The search concerns 12 crystals of three elements, and the goal is a maximum zone-centre phonon frequency without LO shift of 323.29 cm⁻¹, within 20.00 cm⁻¹. With LDA in VASP 6.6.1, the candidates are calculated one at a time. For every candidate the bulk modulus is already known from earlier calculations. The table below collects these values.

| candidate | structure | bulk modulus (GPa) |
|---|---|---|
| Al3NiPd | P3m1 | 149.09 |
| NaTaO3 | cubic perovskite | 219.62 |
| GeSnO4 | Cmmm | 230.21 |
| InAlSb2 | P-4m2 | 51.21 |
| ZrHfN2 | P4/mmm | 295.78 |
| Ta2WN3 | R32 | 394.88 |
| InAg6Sn | P4/mmm | 115.90 |
| InPt2As | Pmn2_1 | 160.62 |
| Al3Ga2As5 | R3m | 75.10 |
| ZrGeO4 | I-4m2 | 192.35 |
| AlInO3 | R32 | 215.67 |
| Al2InSb3 | I-4m2 | 52.83 |

Among crystals of three elements, a higher bulk modulus has mostly gone together with a higher maximum zone-centre phonon frequency without LO shift in earlier results, and the search makes use of this.

1. For Al3Ga2As5, the first candidate, the calculation gives 382.39 cm⁻¹.
2. Being too high, the value points to a lower bulk modulus. Accordingly, InAlSb2 (51.21 GPa) is calculated next, giving 312.56 cm⁻¹.

Since this falls within the tolerance, the search is complete and this crystal is the answer.